We want a mean nearest-neighbour distance of 2.623 Å for LiAu (CsCl type), within 0.002 Å. The setting to change is the biaxial strain in the (111) plane. All runs are AM05 calculations in SIESTA 5.4.2. Only a fixed set of settings can be used. These are 0, +1, +2 and +3 %.

We start at 0 %. The result is 2.655 Å. The first run already sat at an end of the range and came out too high. So the search can only move in one direction. We try +2 % next. It gives 2.631 Å. A straight line through the last two runs reaches the target at about +2.7 %. The nearest available setting is +3 %. It gives 2.622 Å. The result lies within the tolerance of the target value. We stop.